**The share of Se replaced by Te at which W3MoSe3S5 (Pm) has the wanted lattice parameter a**

Goal: find the share of Se replaced by Te at which W3MoSe3S5 (Pm) has a lattice parameter a of 5.6281 Å (±0.0050 Å). All runs used rev-vdW-DF2 in VASP. Runs are only available at 0, 33.3, 66.7 and 100 %.

Starting at 33.3 %: 5.5961 Å. That falls short, and the direction isn't clear from one run. At 0 % I get 5.5660 Å. Drawing a straight line through the last two results gives about 69 %. At 66.7 %, the closest setting, the result is 5.6283 Å. Close enough to 5.6281 Å, so that ends the search after three runs.